Using VASP with PBEsol, 14 films that contain niobium are screened one at a time for a density of states near the Fermi level of 0.929 states/eV per atom, within 0.020 states/eV per atom.

The table below lists the mean nearest-neighbour distance of each candidate, taken from earlier calculations.

| candidate | crystal structure | film | mean nearest-neighbour distance (Å) |
|---|---|---|---|
| NbSb2(110) | C2/m | 6.7 Å | 2.813 |
| Nb4CoSi(101) | P4/mcc | 7.7 Å | 2.509 |
| Y2Nb2NiPd(110) | – | 9 Å, Ni at the surface | 2.668 |
| Nb5Te4(001) | I4/m | 7.3 Å | 2.752 |
| TiNbGe4(110) | F222 | 6.5 Å | 2.524 |
| Nb3MoCN2(100) | I4mm | 8.7 Å | 2.103 |
| Nb3WC4(110) | – | 13 Å, W at the surface | 2.153 |
| TaNbRu2(110) | P4/mmm | 8.5 Å | 2.628 |
| Ta2NbN3(010) | Imm2 | 13.5 Å | 2.044 |
| TaNb2CN2(010) | Imm2 | 8.8 Å | 2.137 |
| NbMoN2(11-20) | P-6m2 | 5.9 Å | 2.065 |
| TiNbAlC(11-20) | P-3m1 | 6.1 Å | 2.213 |
| NbSiAs(100) | P4/nmm | 6.9 Å | 2.558 |
| Ti2NbCN2(001) | Immm | 4.6 Å | 2.086 |

Earlier results for films that contain niobium show that those with a larger mean nearest-neighbour distance mostly have a higher density of states near the Fermi level. This guides the choice of candidates.

1. Starting with Ti2NbCN2(001) gives a density of states near the Fermi level of 0.447 states/eV per atom.
2. That is too low, so a crystal with a larger mean nearest-neighbour distance is next: Y2Nb2NiPd(110), with a mean nearest-neighbour distance of 2.668 Å. It gives 0.916 states/eV per atom.

That matches the target of 0.929 states/eV per atom, and the search ends after two runs.